The target is an effective hole mass of 0.277 mₑ, within 0.020 mₑ. The candidates are 9 crystals of space group P-31m. Each run uses rev-vdW-DF2 in VASP on one candidate. The table shows the band gap for each candidate. These values were obtained in earlier calculations.

```
candidate  band gap (eV)
Zr2HfS6             0.78
AlGeTe3             0.86
ZrSnCl6             2.35
ZrGeCl6             2.43
ScSiTe3             0.47
ZrPt2S6             0.91
AlSnTe3             0.32
TiPt2S6             0.60
CaSb2O6             2.66
```

For crystals of space group P-31m, earlier results link band gap and effective hole mass. A higher value of one mostly comes with a higher value of the other. The choice of candidates follows this. The first run is for ZrGeCl6. It gives 0.887 mₑ. This result is too high. A crystal with a smaller band gap is therefore next. This is ZrSnCl6, with a band gap of 2.35 eV. It gives 0.751 mₑ. The target is lower than this. A smaller band gap is needed. ZrPt2S6, with 0.91 eV, yields 0.718 mₑ. Too high a value calls for a smaller band gap. The next candidate is ScSiTe3, at 0.47 eV. The result is 0.275 mₑ. The target of 0.277 mₑ is reached within the tolerance. This crystal is the answer, found after four runs.